The question was which of 11 crystals of space group Im-3 had a maximum atomic spin moment of 3.41 μB, within 0.20 μB. We calculated the maximum atomic spin moment one candidate at a time, with PBE+U in VASP 6.6.1. Each candidate had a volume per atom from previous calculations. These values are listed below.

```
candidate    volume per atom (Å³)
GdRu4P12                     15.5
SrMn3Ge4O12                  10.5
LiMn3Fe4O12                  10.4
CaNi3Sn4O12                  11.8
LaCo7O12                      9.4
GdMn4P12                     14.7
SrMn3Ni4O12                  10.2
MgMn3Cr4O12                  10.3
SrMn4Ni3O12                  10.1
EuAu4Sb12                    28.6
EuPd4Bi12                    29.6
```

We relied on a trend seen in crystals of space group Im-3. Where the volume per atom was larger, the maximum atomic spin moment was mostly larger too. The next candidate was picked on that basis.

LaCo7O12 was calculated first. The maximum atomic spin moment was 1.96 μB.

Below the target. A crystal with a larger volume per atom was needed. We took GdMn4P12 (14.7 Å³), which gave 6.95 μB.

The linear estimate gave a volume per atom of about 10.9 Å³. SrMn3Ge4O12, at 10.5 Å³, was the nearest candidate left. Its result was 4.63 μB.

The result was above the target. We chose SrMn4Ni3O12, whose volume per atom was smaller at 10.1 Å³. It gave 3.29 μB.

This was the one. It met the target of 3.41 μB, and the search ended after four runs.